For Cu4Ag3Pt (Pmm2), the biaxial strain in the (100) plane is to be found at which the density comes to 10.792 g/cm³ ± 0.004 g/cm³. Each setting is calculated with MACE-MPA-0 in MACE. The possible settings for a run are limited to 0, +0.5, +1 and +1.5 %, so the answer has to be found among these values.

Run 1 is made at 0 %. It gives 10.850 g/cm³. Because stretching a crystal usually lowers its density, a result that is too high tells us which side to search next. The protocol takes +1 % and obtains 10.789 g/cm³. With this the target of 10.792 g/cm³ is met within the tolerance, and the search is complete.